Target mean nearest-neighbour distance of WSiC2 (P6_3mc): scan over biaxial strain in the (0001) plane

The mean nearest-neighbour distance of WSiC2 (P6_3mc) was to be brought to 1.910 Å, within 0.001 Å, by choice of the biaxial strain in the (0001) plane. The runs used PBEsol in GPAW. The set of settings was fixed in advance at -3, -2, -1 and 0 %, so runs could be made at these values only.

A first run at 0 % gave 1.929 Å. The value so far was too high. Since stretching a crystal usually moves its atoms apart, the next run used -1 %, which gave 1.919 Å. A linear estimate from the last two runs put the target at about -1.9 %. The run was made at -2 %, the nearest available, and gave 1.910 Å. The value lay within the tolerance, which ended the search.

Each run described above appears below, in the order in which it was made.

| strain (%) | mean nearest-neighbour distance (Å) |
|---|---|
| 0 | 1.929 |
| -1 | 1.919 |
| -2 | 1.910 |